The search described below seeks the biaxial strain in the (0001) plane at which AlN (wurtzite) has a phonon-limited hole mobility at 300 K of 80.1 cm²/(V s), within 0.8 cm²/(V s), with every run done with PBEsol in Quantum ESPRESSO. The mobility also draws on other calculations: HSE06 bands from VASP, and GGA electron–phonon couplings from Quantum ESPRESSO. Runs are available at -1, 0, +1 and +2 % and at no other settings, which means the setting in question can only be one of these.

A first calculation at +1 % yields 77.9 cm²/(V s). As the result is too low and the direction of change is not yet known, the next run is placed at -1 %, which yields 49.9 cm²/(V s). Since the result moved away from the target, the search turns to the other side, at +2 %, where the value is 82.0 cm²/(V s). Although 80.1 cm²/(V s) falls between the results of the adjacent settings +1 % and +2 %, neither lies within the tolerance, so the search ends without a match. The best available setting is +2 %, giving 82.0 cm²/(V s), and interpolating linearly between the two results gives about +1.5 %.